Search for a target electron affinity among films with (001) faces that contain oxygen

The search seeks, among 15 films with (001) faces that contain oxygen, one with an electron affinity of 4.60 eV to within 0.20 eV, calculating each candidate in turn with PBE in GPAW 26.7.0. From earlier calculations, the candidates have the following band gaps.

```
candidate       crystal structure                    film  band gap (eV)
ZnWO4(001)                   P2/c                   5.0 Å            3.8
Li2CO3(001)                  C2/c                  11.5 Å            5.1
CaSnO3(001)                  Pnma                  11.2 Å            1.4
Ge3SO5(001)                     –  11 Å, S at the surface            1.6
Si2Sn3O10(001)                  –  8 Å, Si at the surface            0.4
V2Sn3O10(001)                   –   8 Å, V at the surface            0.5
AlBiO3(001)                  C2/m                  13.5 Å            1.6
CdSnO3(001)                  Pnma                   5.6 Å            0.9
SiGeO4(001)                P2_1/c                   7.0 Å            2.9
HfO2(001)                  P2_1/c                  10.6 Å            4.3
LaInO3(001)                  Pnma                  11.5 Å            2.1
ScInO3(001)                  C2/m                   6.6 Å            2.5
Zr2Hf3O10(001)                  –  8 Å, Zr at the surface            2.9
ZnSnO3(001)                  C2/m                  12.0 Å            1.5
GeO2(001)                  rutile                   7.3 Å            0.4
```

Candidates are selected according to a trend among films with (001) faces that contain oxygen: earlier results show that a larger band gap mostly goes with a smaller electron affinity.

1. The first calculation, of Zr2Hf3O10(001), yields 2.11 eV.
2. Too low, so the search turns to a smaller band gap, choosing CdSnO3(001) (0.9 eV), which gives 5.36 eV.
3. From the last two results, a linear estimate gives a band gap of about 1.4 eV. The closest candidate left is CaSnO3(001) (1.4 eV), which gives 4.63 eV.

This crystal is therefore the one sought, and the search ends.